### Which of the crystals of space group P-3m1 has the wanted minimum direct gap?

Task: among 13 crystals of space group P-3m1, find one with a minimum direct gap of 3.674 eV, within 0.200 eV. Each candidate is calculated separately with PBE0 in VASP 6.6.1. Structures were not relaxed with the method used here but earlier, with PBEsol. Below, the known mean atomic mass of each candidate is listed:

```
candidate   mean atomic mass (u)
Cs2TiF6                     47.5
YScAl2O6                    28.4
Nb2SnPb3O9                  71.3
La2SeO2                     77.8
Ba3Nb2SnO9                  57.4
BaAg2S2                     83.4
Cs2GaCuCl6                  61.2
MgPb2SeS2                   97.0
ScAlN2                      25.0
MgBe2N2                     14.1
CdPb2SeS2                  111.7
Cs2InCuCl6                  65.7
Mg3P2                       27.0
```

Among crystals of space group P-3m1, earlier results show that a higher mean atomic mass mostly goes with a smaller minimum direct gap. We use this to choose the next candidate. The first candidate is YScAl2O6, with a minimum direct gap of 6.732 eV. With the value above the target, Nb2SnPb3O9 is chosen for its higher mean atomic mass of 71.3 u. It yields 3.059 eV. From a linear estimate based on the last two results, the target lies near a mean atomic mass of 64.1 u. We take Cs2InCuCl6 (65.7 u) and get 3.720 eV. The search among the candidates therefore ends with this crystal, whose result lies within the tolerance.